Tuning the effective hole mass of SnS (Pnma) through the biaxial strain in the (001) plane

The task is to find the biaxial strain in the (001) plane at which SnS (Pnma) has an effective hole mass of 0.551 mₑ. A deviation of 0.010 mₑ is allowed. Each run uses LAK in VASP. The crystal structures were relaxed beforehand with r2SCAN. Settings in between cannot be run. The allowed settings are -1.6, -0.8, 0, +0.8 and +1.6 %.

We begin with 0 %. This gives 0.602 mₑ.

The value is too high. To find the direction, we try +0.8 %. This gives 0.556 mₑ. This value is close enough to the target. No further runs are needed.